The question addressed is which of 16 crystals that contain germanium has a band gap of 0.916 eV, within 0.100 eV. The band gap is calculated one candidate at a time with HSE06@PBE in GPAW. Prior to these calculations, all structures were relaxed with PBE. For all candidates, the mean atomic mass is known in advance. The values are given in the following table.

```
candidate,structure,mean atomic mass (u)
PbGeO3,R32,65.57
Zn2Ga2CdGeO8,Cm,41.66
Si4GePbN8,R3m,36.02
GeS2,Fdd2,45.58
Mg4GeSnO8,P3m1,29.75
SiGe,R3m,50.36
ZrGeO3,Amm2,42.37
Si5GeN8,Cc,23.22
HfGe3F10,Pmmm,41.88
Si2Ge,I-4m2,42.93
SiGeSn2O8,P-1,38.84
Si3Ge3N8,R3,29.59
Si3Ge4Sn,I-42m,61.69
Ge2TeSe,R-3m,87.96
Ge2SnSe3,C2/m,83.48
Hf2GeO6,Immm,58.40
```

Earlier results for crystals that contain germanium show that those with a higher mean atomic mass mostly have a smaller band gap. This trend is used to guide the choice of candidates. A first calculation was made for Si4GePbN8, giving 1.987 eV. That is too high, so the next candidate should have a higher mean atomic mass: SiGe, with a mean atomic mass of 50.36 u. It gives 0.966 eV. A value of 0.966 eV, obtained for SiGe, meets the target of 0.916 eV, so no further candidates were calculated after two runs.